# Selecting a crystal from crystals that contain germanium by its elastic constant C11

The elastic constant C11 of 10 crystals that contain germanium is to be calculated with PBEsol in GPAW 26.7.0, one candidate at a time, until one meets 178.14 GPa within 8.00 GPa.

For each candidate, the volume per atom has already been calculated, and these values are collected in the following table.

| candidate | structure | volume per atom (Å³) |
|---|---|---|
| NiGe | CsCl type | 12.58 |
| GeO2 | P4_2/mnm | 9.49 |
| Li2AuGe | F-43m | 14.70 |
| Si5Ge | P3m1 | 20.55 |
| SiGe2Pb | P-4m2 | 25.87 |
| SiGe7 | P-43m | 22.57 |
| ZrGe | rock salt | 19.78 |
| CoGe | P2_13 | 11.97 |
| GeSe | rock salt | 21.42 |
| MgGeN2 | I-42d | 11.86 |

Among crystals that contain germanium, a larger volume per atom has mostly gone with a lower elastic constant C11 in earlier results, which helped direct the search.

The first candidate is ZrGe, whose elastic constant C11 comes out as 290.41 GPa. The value exceeds the target, so the next candidate has a larger volume per atom. This is SiGe2Pb, with 25.87 Å³, and it gives 100.21 GPa. The straight line through the last two points reaches the target at a volume per atom near 23.37 Å³, and SiGe7, whose volume per atom of 22.57 Å³ is closest among those left, yields 120.80 GPa. The result is below the target, so Si5Ge, with a smaller volume per atom of 20.55 Å³, is calculated next and gives 179.15 GPa. The search thus ends with this crystal as the one that was sought.